Selection of a crystal with a chosen effective hole mass from crystals that contain nitrogen

Among 11 crystals that contain nitrogen, one is sought whose effective hole mass equals 0.49 mₑ to within 0.07 mₑ. Candidates are calculated one by one with LAK in VASP 6.6.1.

Values of the minimum direct gap from earlier calculations are given below for all candidates.

| candidate | minimum direct gap (eV) |
|---|---|
| Y2Sc2InN5 (R-3m) | 1.9 |
| YAlN2 (P4/mmm) | 0.9 |
| Sc3AlN4 (P-43m) | 3.0 |
| GaAlN2 (P3m1) | 3.6 |
| ScAlN2 (P3m1) | 3.6 |
| YGaIn4N6 (P3) | 1.2 |
| GaIn3N4 (P3m1) | 0.5 |
| Sc2InB2N5 (R-3m) | 1.5 |
| In3BN4 (P3m1) | 0.5 |
| InP2N3 (Cm) | 1.2 |
| YSc2Ga2N5 (R3m) | 2.0 |

In earlier results for crystals that contain nitrogen, the minimum direct gap and the effective hole mass mostly rise together: a larger minimum direct gap comes with a larger effective hole mass. The search uses this. For the first candidate, ScAlN2, the calculated effective hole mass is 3.18 mₑ. This is too high, so a crystal with a smaller minimum direct gap is next: GaIn3N4, with 0.5 eV. It gives 0.18 mₑ. The last two results, taken on a straight line, point to a minimum direct gap near 0.8 eV. The next candidate is therefore YAlN2, at 0.9 eV, which gives 0.30 mₑ. By a linear estimate from the last two results, the target corresponds to a minimum direct gap near 1.5 eV. Sc2InB2N5, with 1.5 eV, is the closest remaining candidate and gives 0.69 mₑ. Since the value is too high, the search moves to a smaller minimum direct gap. YGaIn4N6, with 1.2 eV, gives 0.50 mₑ. The target is reached with YGaIn4N6, at 0.50 mₑ, after five runs.